Screening films with (10-10) faces that contain tellurium by ionisation energy

Goal: find which of 10 films with (10-10) faces that contain tellurium has an ionisation energy of 5.27 eV, within 0.04 eV. We calculate the ionisation energy one candidate at a time with PBEsol in Quantum ESPRESSO 7.5.

Earlier calculations give the mean nearest-neighbour distance for all candidates, collected in this table.

```
candidate,crystal structure,film,mean nearest-neighbour distance (Å)
HgTe(10-10),P3_221,5.2 Å,2.804
ZnTe(10-10),wurtzite,11.1 Å,2.584
MgZnCdTe3(10-10),P6_3mc,7.7 Å,2.677
NaLaTe2(10-10),R-3m,5.3 Å,3.030
Pb3Te2Se(10-10),P-3m1,7.8 Å,2.957
Cd3TeSe2(10-10),P6_3mc,11.4 Å,2.636
Cd3Te2Se(10-10),–,"12 Å, Se at the surface",2.691
Cd3Te2S(10-10),–,"12 Å, S at the surface",2.639
CdTe(10-10),wurtzite,11.9 Å,2.772
Pb6Te5Se(10-10),P-3m1,3.9 Å,2.931
```

Earlier work on films with (10-10) faces that contain tellurium suggests a rule of thumb: where the mean nearest-neighbour distance is larger, the ionisation energy is mostly lower. We follow it here.

Starting with Pb3Te2Se(10-10): 4.70 eV. Too low, so we chose CdTe(10-10), with a smaller mean nearest-neighbour distance of 2.772 Å. It gives 5.27 eV. This is the crystal we were looking for, found after two runs.